For a set of 8 crystals of space group I4_1/amd that contain oxygen, a candidate with a volume per atom of 17.47 Å³, within 0.20 Å³, was sought. The calculations were performed with the unnamed code and r2SCAN, one candidate at a time. The table below summarizes the mean atomic mass of the candidates, which was known prior to the search.

```
candidate,mean atomic mass (u)
HfO2,70
SiO2,20
TlSbO2,90
PbO2,80
ZrSiO4,31
SnO2,50
TiO2,27
HfSiO4,45
```

For crystals of space group I4_1/amd that contain oxygen, earlier results indicate that the volume per atom is mostly larger when the mean atomic mass is higher. This relation was applied in selecting the candidates.

A value of 13.60 Å³ was obtained for the first candidate, SnO2. As the value was too low, TlSbO2 was taken next because of its higher mean atomic mass of 90 u. A value of 17.38 Å³ was obtained. With 17.38 Å³, TlSbO2 satisfies the target of 17.47 Å³, and the search was concluded after two runs.